The aim is to identify, among 10 crystals of space group P-62m, a crystal whose maximum lasting d-shell moment is 0.10 μB within 0.01 μB. Calculations with PBEsol+DMFT in w2dynamics are performed on one candidate at a time. Prior to these calculations, the structures were relaxed with r2SCAN. The DMFT results are for the paramagnetic state at 600 K. Previous calculations have established the maximum instantaneous d-shell moment of each candidate, and these values are summarized in the table.

| candidate | max. instantaneous moment of a d shell (μB) |
|---|---|
| Zr6In2Ni | 1.1 |
| ZrPdSi | 0.8 |
| Zr3Ti3SiGe2 | 1.6 |
| Hf5TiTe6 | 1.7 |
| ScRuGe | 1.5 |
| TiCoSi | 1.6 |
| Sc3Al3Ga2Ni | 1.0 |
| Zr6Ga2Ni | 1.1 |
| HfMoSi | 1.8 |
| Ti2Si | 1.6 |

Earlier results for crystals of space group P-62m show that those with a larger maximum instantaneous d-shell moment mostly have a larger maximum lasting d-shell moment, and this tendency guides the choice of candidates. Starting with Zr3Ti3SiGe2, the calculated maximum lasting d-shell moment amounts to 0.14 μB. Since the value exceeds the target, the search turns to a crystal with a smaller maximum instantaneous d-shell moment, namely ScRuGe (1.5 μB). The result is 0.09 μB. The value lies within the tolerance of the target, and the crystal sought has been identified after two runs.